**Dependence of the lattice parameter a of HfNb2N3 (P-3m1) on the pressure**

The question is at which pressure the lattice parameter a of HfNb2N3 (P-3m1) reaches 3.130 Å, within 0.001 Å. Calculations with r2SCAN in VASP 6.6.1 provide the answer. Calculations are available only at 0, 2.5, 5 and 7.5 GPa, so the search is confined to these settings.

The value obtained at 0 GPa, the starting point, is 3.139 Å. Because pressure usually shortens the lattice parameters, a result that is too high points to the side of the range where 5 GPa lies, and the run at that setting gave 3.123 Å.

From the last two runs, a linear estimate puts the target at roughly 2.8 GPa. The closest setting that can be used is 2.5 GPa, where the value is 3.130 Å. That result falls within the tolerance, which brought the search to an end.